**Finding the biaxial strain in the (001) plane at which PdPt3Si4 (Pm) reaches a set density**

At which biaxial strain in the (001) plane does the density of PdPt3Si4 (Pm) reach 11.198 g/cm³, within 0.010 g/cm³? I answer this with PET-OMat-S calculations in UPET. Runs are possible at -2.4, -1.6, -0.8 and 0 %, and at no settings outside this list.

I start at -1.6 %, which gives 11.118 g/cm³. So far the result has been too low. Stretching a crystal usually lowers its density, which is why I chose -2.4 % for the next run. The result was 11.200 g/cm³. This result is close enough to the target of 11.198 g/cm³, and I end the search after two runs.